Among 13 crystals of space group P4/mmm, we seek one whose formation energy is −2.510 eV/atom, to within 0.100 eV/atom. Runs in VASP 6.6.1 with PBE give the formation energy candidate by candidate.

From earlier calculations, the candidates have the following mean nearest-neighbour distances:

| candidate | mean nearest-neighbour distance (Å) |
|---|---|
| SrHf2PbO6 | 2.24 |
| SrFeO2 | 2.13 |
| Ti2ZnPt | 2.74 |
| InNi6Sn | 2.64 |
| HfNbCN | 2.25 |
| Ba3CaP2O | 2.72 |
| Fe13Ni3 | 2.47 |
| Ba2ZrRuO6 | 2.22 |
| La2Y2Bi3Sb | 3.23 |
| DyBi2IO4 | 2.46 |
| Ba2CaTi3O9 | 2.14 |
| CdSnTeSe | 3.02 |
| Zn3SnTe4 | 2.86 |

Among crystals of space group P4/mmm, earlier results show that a larger mean nearest-neighbour distance mostly goes with a higher formation energy. This guides the choice.

The first calculation treats Ba2CaTi3O9 and yields −3.088 eV/atom.

That is too low, so the next candidate has a larger mean nearest-neighbour distance: HfNbCN, at 2.25 Å. It gives −1.162 eV/atom.

That is too high, so the next candidate has a smaller mean nearest-neighbour distance: Ba2ZrRuO6, at 2.22 Å. It gives −2.512 eV/atom.

The value falls within the tolerance, which makes this the crystal the search looks for.